At which pressure does the density of SiC (zinc blende) come to 3.15 g/cm³, within 0.01 g/cm³? Calculations with PBE, carried out in the unnamed plane-wave code, are used to answer this. Calculations can be carried out only at the following settings: -2, 0, 2.1 and 9 GPa.

The first run, at 9 GPa, gives 3.30 g/cm³.
The result so far is too high, and since pressure raises the density, the setting 2.1 GPa is the appropriate next step. It gives 3.20 g/cm³.
Drawing a straight line through the last two points puts the target near -1.4 GPa. The next run is therefore made at -2 GPa, the nearest available setting, and gives 3.14 g/cm³.
This result is acceptable within the tolerance, which ends the search.